For SiGe9 (R3m), we search for the strain along [11-20] under uniaxial stress that brings the uniaxial stress to 2.893 GPa, allowing a deviation of 0.300 GPa. All runs use Tersoff in LAMMPS. Only the following settings are available for runs: -2, -1, +1 and +2 %.

Starting at +1 %, we find 1.413 GPa. At this stage the value is too low. Physics helps with the next step: more stretching needs more tensile stress. We therefore choose +2 %, which gives 2.801 GPa. This result is close enough to the target of 2.893 GPa, and we stop here after two runs.